The question was at which pressure the band gap of LiZnP (half-Heusler) reaches 1.454 eV, to within 0.010 eV. I've tried to answer it with r2SCAN calculations in VASP. The set-up only allows runs at 0, 3, 6, 9 and 12 GPa, so I can't check any intermediate values.

To begin with I did a run at 9 GPa and got 1.393 eV. Too low, then, though from one point there's no telling which way to go. I therefore did a second run at 6 GPa, which came out at 1.450 eV. This meets the target of 1.454 eV. The answer is therefore 6 GPa, with 1.450 eV, found in two runs.